Among 14 crystals that contain neodymium, the one with a volume per atom of 15.6 Å³, within 0.8 Å³, was sought by calculating one candidate after another with PBE+U in VASP 6.6.1.

The following table gives the known mean atomic mass of each candidate.

| candidate | structure | mean atomic mass (u) |
|---|---|---|
| NdGdBiSb3 | C2/m | 146 |
| Nd2EuIn2Tl3 | Cmcm | 160 |
| NdCoSeO6 | P-31c | 42 |
| Nd3Eu2Ni2 | C2/c | 122 |
| CaNdCoO4 | Cmcm | 44 |
| Nd3GdAl4O12 | Pm | 44 |
| NdGd3V4O16 | C222 | 45 |
| NdMn4Cu3O12 | Im-3 | 37 |
| NdFeO3 | Pnma | 50 |
| CaNd3Mn4O12 | Pm | 44 |
| Nd3HfFe5O14 | P321 | 48 |
| NdGd2Ga10Rh | Pmmm | 90 |
| NdEu2Mn6Si6 | I4/mmm | 63 |
| Nd4Eu3Hg3 | P6_3mc | 163 |

Among crystals that contain neodymium, a higher mean atomic mass has mostly gone along with a larger volume per atom in earlier results, which served as a guide in this search. Nd4Eu3Hg3 is taken first, and its volume per atom comes to 34.4 Å³. Being too high, the result leads to NdFeO3, a candidate with a lower mean atomic mass of 50 u. Its calculation gives 12.2 Å³. The two most recent results, joined by a straight line, point to a mean atomic mass near 67 u, and NdEu2Mn6Si6, with 63 u the closest of those left, gives 16.9 Å³. Taken together, the results so far and the rule guiding the search place the sought crystal at a mean atomic mass between 50 u and 63 u. None of the untried candidates falls in that interval, so the search ends here without a match. The nearest result was that of NdEu2Mn6Si6, at 16.9 Å³.